Using r2SCAN in GPAW, we determine the biaxial strain in the (100) plane at which Cs2CdPbBr6 (P4/mmm) attains a volume per atom of 37.191 Å³, to within 0.100 Å³. We compute this quantity only at -1.5, 0, +1.5 and +3 %.

We start at +3 % and obtain 39.950 Å³. Because stretching a crystal usually gives it more volume and the present value is too high, we choose 0 % as the next setting. It gives 38.081 Å³. The straight line through the two most recent points crosses the target at roughly -1.4 %. Running at -1.5 %, as close as the settings allow, gives 37.184 Å³. This run satisfies the tolerance and completes the search.